# Target Young's modulus among crystals that contain indium

Which of 14 crystals that contain indium has a Young's modulus of 142 GPa, within 5 GPa? Candidates are calculated one at a time with SevenNet-l3i5 in SevenNet. The formation energy of every candidate is known from earlier calculations and is listed below.

| candidate | structure | formation energy (eV/atom) |
|---|---|---|
| LiMg2In2Ni3 | P-4m2 | -0.24 |
| In5Sb4As | R3m | -0.13 |
| GaInBi2 | P4_2/nmc | 0.05 |
| Y2Sc3InN6 | P3m1 | -1.48 |
| HfZnIn2O6 | R-3 | -2.02 |
| InAgO | P4/mmm | -0.23 |
| In4BiAsP2 | R3m | -0.11 |
| In2SiGeO7 | Cm | -1.94 |
| Al2In2As3P | Amm2 | -0.38 |
| InCuAgPt | Pmmm | -0.17 |
| InAg3Au | R3m | 0.02 |
| GaInSb2 | C222 | 0.02 |
| In4CO4 | Cmc2_1 | -0.94 |
| In3AgAs2Se2 | P-4m2 | -0.34 |

In earlier results on crystals that contain indium, formation energies and Young's moduli mostly move in opposite directions, a higher formation energy going with a lower Young's modulus. The search relies on this.

The first candidate is GaInSb2, with a Young's modulus of 44 GPa. The result lies below the target, so the search moves to a lower formation energy. In4CO4, at -0.94 eV/atom, gives 68 GPa. To raise the result, HfZnIn2O6 is tried, with a lower formation energy of -2.02 eV/atom. It gives 139 GPa. The search stops here, since this crystal matches 142 GPa.